**Search among crystals of the NiAs type that contain tin for a target volume per atom**

The aim was to find, among 8 crystals of the NiAs type that contain tin, one whose volume per atom is 25.030 Å³ to within 0.500 Å³. I used PBE in GPAW and calculated one candidate at a time.

For all candidates, the mean atomic mass was known beforehand. It is listed here.

\begin{tabular}{lr}
\hline
candidate & mean atomic mass (u) \\
\hline
SnSe & 98.8 \\
SnPb & 163.0 \\
SnBi & 163.8 \\
SnP & 74.8 \\
PtSn & 156.9 \\
IrSn & 155.5 \\
InSn & 116.8 \\
CuSn & 91.1 \\
\hline
\end{tabular}

Among crystals of the NiAs type that contain tin, earlier results show that those with a higher mean atomic mass mostly have a larger volume per atom. I used this to guide the choice. The first candidate is IrSn, and its volume per atom comes out as 19.814 Å³. Too low, so I looked for a higher mean atomic mass and took SnPb (163.0 u). The result is 32.881 Å³. A straight line through the last two results puts the target at a mean atomic mass of about 158.5 u. Of the remaining candidates, PtSn comes closest (156.9 u), and it gives 20.826 Å³. After three runs, the search ends without a match. From the results so far and the rule that guided the search, I expected the wanted crystal to have a mean atomic mass between 156.9 u and 163.0 u, but none of the untried candidates falls in that range. The closest result was that of PtSn, at 20.826 Å³.